### Screening crystals that contain manganese for a target longitudinal speed of sound

The task is to find which of 12 crystals that contain manganese has a longitudinal speed of sound of 4.66 km/s, within 0.10 km/s. The longitudinal speed of sound is calculated for one candidate at a time with PBEsol in the unnamed code. The candidates and their mean nearest-neighbour distance, known from earlier calculations, are as follows.

\begin{tabular}{lr}
\hline
candidate & mean nearest-neighbour distance (Å) \\
\hline
Mn2TeSe (C222) & 2.511 \\
SrMnSO6 (P312) & 1.786 \\
MnCo2Si (Heusler) & 2.408 \\
Mn3ZnGe2 (P6/mmm) & 2.458 \\
MnNiSn (P6\_3/mmc) & 2.552 \\
MnB (I4\_1/amd) & 1.964 \\
Li2MnO2 (Immm) & 1.931 \\
La2MnCoO6 (R-3) & 2.015 \\
MnCoC2O6 (R-3) & 1.456 \\
Sr4MnCuO6 (C2/m) & 2.095 \\
MnCo5Pd2 (I4/mmm) & 2.550 \\
MnAl2Si (P6\_3/mmc) & 2.453 \\
\hline
\end{tabular}

Within crystals that contain manganese, earlier results associate a larger mean nearest-neighbour distance mostly with a lower longitudinal speed of sound, which guides the choice. The search begins with MnCo5Pd2, which gives 5.83 km/s. With the value too high, the next choice is MnNiSn, whose mean nearest-neighbour distance of 2.552 Å is larger. The calculation gives 4.65 km/s. The value is within the tolerance of the target, so this is the crystal that was looked for, and two runs were needed.